### Determination of the share of Cr replaced by Al yielding a specified formation energy for Cr2CdS4 (spinel)

For Cr2CdS4 (spinel), the share of Cr replaced by Al that brings the formation energy to -0.89 eV/atom within 0.01 eV/atom was sought through calculations with PBE in VASP. Only the values 0, 25, 50, 75 and 100 % can be sampled in the calculations.

Initially, a value of -0.70 eV/atom was obtained at 0 %. With the first run placed at the end of the range and its value found to be too high, the settings on one side were excluded. The calculation at 50 % followed and gave -0.83 eV/atom. By a linear estimate, the target is reached at about 73 %. The run at the nearest setting, 75 %, yielded -0.89 eV/atom. This lies within the tolerance, and the search was ended after three runs.

The table below gives every run in the sequence in which it was carried out.

| share replaced (%) | formation energy (eV/atom) |
|---|---|
| 0 | -0.70 |
| 50 | -0.83 |
| 75 | -0.89 |